Here the goal is a band gap of 2.08 eV, to within 0.20 eV, among 14 crystals of three elements. I did the calculations one by one with mBJ in VASP. I took the crystal structures from an earlier relaxation with PBEsol and did not relax them again. The mean atomic mass is already known for every candidate, as listed below.

```
candidate           mean atomic mass (u)
CdZnS2 (P-4m2)                      60.5
MgNiF4 (Cmmm)                       26.5
GaInAs2 (R3m)                       83.6
AlBi3O6 (Imm2)                      75.0
ScGaN2 (R-3m)                       35.7
In2AsP (P-4m2)                      83.9
Ni3TeO6 (R3)                        40.0
LiNbO3 (C2/m)                       29.6
ScAlN2 (Pmmn)                       25.0
Mn2SeS (C2/m)                       55.2
CuInS2 (I-42d)                      60.6
MgZn4O5 (I-4)                       36.6
Li2PtF6 (P4_2/mnm)                  35.9
SiGe3O8 (P2)                        31.2
```

Earlier results for crystals of three elements suggest that the band gap is mostly smaller when the mean atomic mass is higher. That guided my choice.

I began with GaInAs2. Its band gap comes out at 0.62 eV. That is too low. The next candidate has a lower mean atomic mass. It is CuInS2, at 60.6 u, and it gives 0.69 eV. To bring the value up, Ni3TeO6 is chosen for its lower mean atomic mass (40.0 u). Result: 1.90 eV. So this crystal is the answer, after three runs.